Dependence of the minimum direct gap of MgGeO3 (R32) on biaxial strain in the (11-20) plane

At what biaxial strain in the (11-20) plane does MgGeO3 (R32) have a minimum direct gap of 2.893 eV, within 0.020 eV? Calculations with PBE in VASP answer this. The data cover the settings -1.6, -0.8, 0, +0.8 and +1.6 % and no others.

The search begins at +0.8 %, with a result of 2.693 eV. Since one run cannot show the direction, a second is made at +1.6 % after this low value. It returns 2.559 eV. With the previous step in the wrong direction, the run at -0.8 % follows and returns 2.899 eV. That result meets the target of 2.893 eV within the tolerance, so no further runs are needed.

Listed in order of execution, the runs are as follows.

| strain (%) | minimum direct gap (eV) |
|---|---|
| 0.8 | 2.693 |
| 1.6 | 2.559 |
| -0.8 | 2.899 |